Screening crystals of three elements by band gap

Target: a band gap of 0.47 eV, give or take 0.10 eV. Candidates: 15 crystals of three elements. Method: LDA in the unnamed code, one crystal per run.

The table lists the known mean atomic mass of each candidate.

```
candidate                   mean atomic mass (u)
LiAlH4 (I4_1/a)                                6
YPd2P2 (I4/mmm)                               73
TaO2F (P4_2/mmc)                              58
RbAuBr3 (cubic perovskite)                   104
BaCeO3 (R-3c)                                 65
Sc2BC2 (I4/mmm)                               25
AlPO4 (I-4)                                   20
CdTiO3 (R-3)                                  42
MoSeS (P-3m1)                                 69
RbCdF3 (cubic perovskite)                     51
MgGeN2 (Pna2_1)                               31
InGa3N4 (P3m1)                                48
ScCo3B2 (P6/mmm)                              41
GaIn15O24 (C2)                                54
BiVO4 (I4_1/amd)                              54
```

Earlier results for crystals of three elements show that those with a higher mean atomic mass mostly have a smaller band gap. That guides the choice here.

First candidate: GaIn15O24. Its band gap comes out at 1.17 eV. Above target. Next is BaCeO3, with a higher mean atomic mass of 65 u. Result: 2.25 eV. That is further off, although the mean atomic mass of BaCeO3 pointed the other way. So the mean atomic mass is only a guide. The search continues. Since that is too high, we pick a crystal with a higher mean atomic mass, namely RbAuBr3 at 104 u. It gives 0.00 eV. Too low, so we go to a lower mean atomic mass: YPd2P2 (73 u), which gives 0.00 eV. The value falls short. A lower mean atomic mass should help, so MoSeS, at 69 u. It gives 0.53 eV. That settles it. This crystal is the one looked for.